This memo describes a search among 12 crystals that contain copper for a crystal whose density is 6.92 g/cm³, within 0.10 g/cm³. Each candidate is calculated in turn with SevenNet-l3i5 in SevenNet.

Below is a table of the candidates and their known mean atomic mass.

| candidate | mean atomic mass (u) |
|---|---|
| BaCoCuAs2 (I-4m2) | 81.9 |
| Cu4SeS (Amm2) | 60.9 |
| CuBiCl4 (Cmmm) | 69.1 |
| Ga2Cu4O7 (P6_3/mmc) | 38.9 |
| Al2Cu2Rh (R3m) | 56.8 |
| LiCuO (Cmcm) | 28.8 |
| AlCuF4 (P-43m) | 27.8 |
| LaTa2CuO7 (I-4m2) | 61.5 |
| Li2Mn3CuO8 (R-3m) | 26.4 |
| CuSbF4 (Cmmm) | 43.5 |
| CuSbTe2 (R3m) | 110.1 |
| Sr2Cd5Cu5 (P-6m2) | 87.9 |

Earlier results for crystals that contain copper show that those with a higher mean atomic mass mostly have a higher density. This guides the choice of candidates.

The first candidate is Cu4SeS, and its density comes out at 5.76 g/cm³.

Since the value is too low, the next choice is BaCoCuAs2, with a higher mean atomic mass of 81.9 u. The result is 6.60 g/cm³.

From the last two results, a straight line reaches the target at a mean atomic mass of roughly 89.9 u. The remaining candidate closest to this is Sr2Cd5Cu5, at 87.9 u, and it gives 6.88 g/cm³.

That value is close enough to 6.92 g/cm³, so this crystal is the one sought, found after three runs.